Problem: at which biaxial strain in the (001) plane does the volume per atom of ZrO2 (P2_1/c) reach 11.90 Å³, to within 0.03 Å³? We answer this with PET-OMat-S calculations in UPET 0.3.1. Keep in mind that calculations are available only at -2, -1, 0, +1 and +2 %, so the answer has to be one of these settings.

We start at 0 % and obtain 12.04 Å³. So far the result is too high. Recall that stretching a crystal usually gives it more volume. Following that, we try -2 % next and obtain 11.78 Å³. Fitting a straight line to the last two results suggests -1.1 %. Rounding to the nearest available setting, we run -1 % and get 11.91 Å³. That is within the tolerance, which ends the search after three runs.